Among 10 crystals of space group C2/m that contain iron, we look for a mean nearest-neighbour distance of 2.58 Å, allowing a tolerance of 0.01 Å. The mean nearest-neighbour distance is computed with MACE-MPA-0 in MACE, one candidate at a time.

The mean atomic mass of each candidate is already known and is listed below.

```
candidate      mean atomic mass (u)
Fe7Co                          56.2
Fe2CoNi4Pd                     64.0
Fe3NiAg2Pt6                   134.4
FeCo2Ni3                       58.3
MnFe2                          55.5
Zn13Fe                         64.7
FeNi4                          58.1
MnFeNi4Pt2                     92.0
Fe4NiPtB6                      45.2
Mn2Fe2CoNiPt2                  91.2
```

In crystals of space group C2/m that contain iron, as earlier results show, those with a higher mean atomic mass mostly also have a larger mean nearest-neighbour distance. The search is directed accordingly.

A first calculation for Fe4NiPtB6 yields 1.96 Å. This is too low, so a crystal with a higher mean atomic mass comes next: Fe3NiAg2Pt6, whose mean atomic mass is 134.4 u. It gives 2.68 Å. The result lies above the target. Moving to a lower mean atomic mass, we calculate MnFeNi4Pt2 (mean atomic mass 92.0 u) and find 2.61 Å. A linear estimate from the last two results places the target near a mean atomic mass of 73.8 u. The closest remaining candidate is Zn13Fe (64.7 u), which yields 2.58 Å. The search thus ends with this crystal, which meets the target within the tolerance.